I search for the biaxial strain in the (0001) plane that brings the volume per atom of La2O3 (P-3m1) to 15.985 Å³ ± 0.030 Å³, calculating with PBEsol in VASP. Runs are available at -2.4, -1.2, 0, +1.2 and +2.4 % and at no other settings.

My first run is at 0 %. It gives 15.939 Å³. My current result is too low, and stretching a crystal usually gives it more volume. I therefore chose +1.2 % and obtained 16.069 Å³. Outcome: no suitable setting. 0 % and +1.2 % are neighbouring settings whose results enclose 15.985 Å³, but each misses the tolerance. Best of the two is 0 % (15.939 Å³). By linear interpolation the target would be met at about +0.4 %.